# The volume per atom of crystals that contain tin and the search for a wanted value

Among 13 crystals that contain tin, we look for one whose volume per atom comes to 10.6 Å³ within 0.7 Å³, calculating the volume per atom with PBEsol in VASP for one candidate after another. Each candidate's mean atomic mass is known beforehand, as the following table shows.

```
candidate,mean atomic mass (u)
Ge4Sn2Pb3C (Imm2),116.2
AlInGeSnO6 (R3),42.9
Sr3SnO (Pm-3m),79.5
ZrSi2SnO8 (I-4m2),32.8
Sc2Ni2SnS (R3m),59.7
GeSn2Te3 (P-3m1),115.5
Ba3CdSn4O12 (Pmm2),59.6
CdAg2SnS4 (Ama2),71.9
Si5SnPbC5 (Pm),43.9
AlSn (P6_3/mmc),72.8
ZnSnO3 (R32),46.4
Ba3SrSn2O8 (Cm),61.8
Cd2Sn2As3P (C2),89.7
```

Earlier results for crystals that contain tin show that those with a higher mean atomic mass mostly have a larger volume per atom as well, and this guides the choice among the candidates. For the first candidate, Cd2Sn2As3P, the volume per atom is found to be 27.2 Å³. Since the result exceeds the target, we turn to a lower mean atomic mass and take AlInGeSnO6, with 42.9 u, which gives 11.6 Å³. To bring the result down, a crystal with a lower mean atomic mass is chosen, namely ZrSi2SnO8 at 32.8 u, and it yields 10.8 Å³. That agrees with 10.6 Å³ within the tolerance, so this crystal is the one we were looking for.